Among 10 films that contain fluorine, which one reaches an ionisation energy of 6.068 eV within 0.100 eV? r2SCAN calculations in VASP test one candidate at a time. All structures come from an earlier relaxation with PBE. The following table lists the band gap for every candidate, taken from earlier calculations.

\begin{tabular}{lrrr}
\hline
candidate & crystal structure & film & band gap (eV) \\
\hline
Ca2BrF3(111) & – & 13 Å, Br at the surface & 4.7 \\
BaF2(111) & fluorite & 18.0 Å & 6.9 \\
CsRbClF(110) & P4mm & 9.5 Å & 5.2 \\
K3Ag2F5(001) & – & 14 Å, Ag at the surface & 2.1 \\
RbF(001) & rock salt & 17.2 Å & 5.7 \\
BaZnPF(100) & P4/nmm & 6.3 Å & 1.0 \\
SrCa2F6(110) & – & 10 Å, F at the surface & 7.3 \\
Al4N3F3(100) & C2 & 16.4 Å & 2.1 \\
Sr3Cl2F4(111) & – & 10 Å, Cl at the surface & 5.9 \\
KCaCO3F(11-20) & P-6m2 & 7.7 Å & 4.5 \\
\hline
\end{tabular}

The search is guided by a trend seen in earlier results for films that contain fluorine: where the band gap is larger, the ionisation energy is mostly higher as well.

The search starts with Al4N3F3(100), which gives 4.896 eV. Too low, so the search moves to a larger band gap. The choice is KCaCO3F(11-20), with 4.5 eV, which gives 6.014 eV. This crystal meets the target of 6.068 eV within the tolerance and is the one that was looked for.